The biaxial strain in the (111) plane is varied until the calculated volume per atom of AlSb (zinc blende) comes within 0.1 Å³ of 30.5 Å³. All runs use PBE+D3(BJ) in SIESTA. The admissible settings for a run are limited to -1.2, 0, +1.2 and +2.4 %.

The search begins at +1.2 %, where the result is 30.0 Å³.

At this stage the result was too low. It is known that stretching a crystal usually gives it more volume. Accordingly, the search moved to +2.4 %, where the calculated value was 30.5 Å³.

This result lies within the tolerance, and the search ended.